At what thickness of a film with (001) faces does the electron affinity of Na2SO4 (Fddd) come to 2.111 eV, within 0.007 eV? Calculations with PBEsol in VASP will settle this. We should keep in mind that runs can only be made at the following settings: 6.2, 9.3, 12.3 and 15.4 Å.

The first run, at 12.3 Å, gives 2.137 eV. The value is above the target. With a single point the direction is not yet known, so a second run follows at 15.4 Å. It gives 2.113 eV. That lies within the tolerance of the target, so the search ends here.